We want the pressure at which NiIrRu2 (P2/m) has a lattice parameter a of 4.534 Å. A tolerance of 0.005 Å is allowed. The runs use PET-OMat-S in UPET 0.3.1. Runs are possible only at 0, 5, 10 and 20 GPa.

The search begins at 5 GPa, where the value is 4.548 Å. We try 20 GPa next, because the value is too high and pressure usually shortens the lattice parameters. The run gives 4.478 Å. The last two runs define a straight line. It meets the target at roughly 8.0 GPa. At 10 GPa, the nearest setting, we get 4.522 Å. The search ends without a match. The target of 4.534 Å falls between the results for 5 GPa and 10 GPa. These are neighbouring settings, but both miss the tolerance. We report 10 GPa, which gives 4.522 Å. Linear interpolation puts the target near 7.7 GPa.